**Candidates among crystals of space group R-3m for a specified elastic constant C13**

Question: which of 12 crystals of space group R-3m reaches an elastic constant C13 of 182.32 GPa, within 7.00 GPa? I compute candidates one by one using SevenNet-0 in SevenNet.

Earlier calculations supply the following mean nearest-neighbour distances for the candidates.

| candidate | mean nearest-neighbour distance (Å) |
|---|---|
| Al5Ag2 | 2.81 |
| MgHgS2 | 2.41 |
| Cs4TiGeCl12 | 2.66 |
| Ti4CrN5 | 2.10 |
| Nb7Cu6 | 2.58 |
| CoNiRu2Si8 | 2.35 |
| KNa4CuSb2 | 2.98 |
| ScTaC2 | 2.27 |
| AlPd | 2.64 |
| YSc4N5 | 2.29 |
| CoPdRu2Si8 | 2.36 |
| CoPtRu2Si8 | 2.36 |

Within crystals of space group R-3m, earlier results link a larger mean nearest-neighbour distance to a lower elastic constant C13 in most cases. I let this steer the search.

My first run is for Nb7Cu6. The elastic constant C13 is 131.00 GPa.

The result is below the target. Next is MgHgS2, whose mean nearest-neighbour distance is smaller at 2.41 Å. It gives 35.20 GPa.

Against the rule of thumb, MgHgS2 moved the value away from the target. The mean nearest-neighbour distance does not decide everything. Since the value falls short, I move to a smaller mean nearest-neighbour distance and choose Ti4CrN5 (2.10 Å). The result is 213.36 GPa.

That is too high, so I turn to a crystal with a larger mean nearest-neighbour distance: ScTaC2, at 2.27 Å. It gives 178.55 GPa.

ScTaC2 gives 178.55 GPa, close enough to 182.32 GPa. That took four runs in all.